The question is this. At which biaxial strain in the (010) plane does the band gap of W3MoS8 (Pmm2) reach 1.39 eV, within 0.01 eV? We answer it with calculations using HSE06@PBE in GPAW 26.7.0. The crystal structures were relaxed beforehand with PBE+D3(BJ), a different method from the one used for these values. Only a fixed set of settings can be run: -3.6, -2.4, -1.2 and 0 %.

We start at 0 %. The result is 1.31 eV. The opening run, at one extreme of the settings, fell short of the target. Because of this, only settings on one side are left. We try -1.2 % next and obtain 1.35 eV. From the last two points, a straight line predicts the target at roughly -2.4 %. At -2.4 %, the nearest available setting, we get 1.39 eV. The result lies within the tolerance, so no further runs are needed.